## A search over crystals of space group P6mm for a given density

Among 11 crystals of space group P6mm, I looked for one with a density of 3.311 g/cm³ to within 0.200 g/cm³. The calculations were done with PBE in the unnamed plane-wave code, one candidate at a time.

Below, each candidate is listed with its mean atomic mass, which was known beforehand.

| candidate | mean atomic mass (u) |
|---|---|
| GeCl2 | 47.84 |
| Ga3InAsP | 71.65 |
| ScInTeSe | 91.59 |
| BeCd2S3 | 55.00 |
| GeSb2Te4 | 118.08 |
| NaHf3NbBi3 | 159.79 |
| SnSe2 | 92.22 |
| Os2SiC2 | 86.51 |
| Sc3BN2 | 28.95 |
| Li3Hf3Pb | 109.07 |
| In2S | 87.23 |

What helps here is that, for crystals of space group P6mm, earlier results show a higher mean atomic mass mostly going with a higher density. I picked candidates on that basis.

1. The first calculation, for GeSb2Te4, gave 5.700 g/cm³.
2. That is too high, so the next candidate has a lower mean atomic mass: In2S, with 87.23 u. It gave 5.252 g/cm³.
3. The result lies above the target. The next candidate was BeCd2S3, with a lower mean atomic mass of 55.00 u, and it gave 3.185 g/cm³.

Since that is close enough to 3.311 g/cm³, this crystal is the one the search was meant to find, and the search ends after three runs.